Crystals of space group P6_3/mmc screened by density

The task is to find, among 10 crystals of space group P6_3/mmc, one with a density of 9.68 g/cm³, within 0.20 g/cm³. Candidates are calculated one after another with r2SCAN+SOC in the unnamed code.

We already have the mean atomic mass for each crystal, as follows.

```
candidate	mean atomic mass (u)
VP	41
Ti3Al3C5	26
Li2AuP	60
LiAuTe	111
Li3Mg	11
MoC	54
NbMoN2	54
Ni3Si	51
AuSn	158
YN	51
```

We can use a trend from earlier results for crystals of space group P6_3/mmc: those with a higher mean atomic mass mostly show a higher density.

First, NbMoN2 is calculated, with a result of 8.64 g/cm³.

The result is too low. Going to a higher mean atomic mass leads us to LiAuTe (mean atomic mass 111 u), with a result of 7.70 g/cm³.

Contrary to the rule of thumb, LiAuTe takes us away from the target. More than the mean atomic mass is at play, so the search continues. Since the result is below the target, the next candidate should have a higher mean atomic mass. We choose AuSn (158 u), which gives 9.67 g/cm³.

That is within the tolerance, so the search ends with this crystal.